## Dependence of the minimum direct gap of ZrO2 (I4_1/amd) on thickness of a film with (001) faces

The question is at which thickness of a film with (001) faces the minimum direct gap of ZrO2 (I4_1/amd) reaches 3.300 eV, within 0.020 eV. Calculations with PBEsol in VASP 6.6.1 answer it. Calculations are available only at 5.3, 8, 10.7 and 13.3 Å, so the answer must be chosen from these settings.

The search begins at 8 Å with a value of 3.386 eV. With the value above the target and no slope available from one run, a second run is made at 10.7 Å, giving 3.289 eV. This meets the target of 3.300 eV within the tolerance, and no further runs are needed.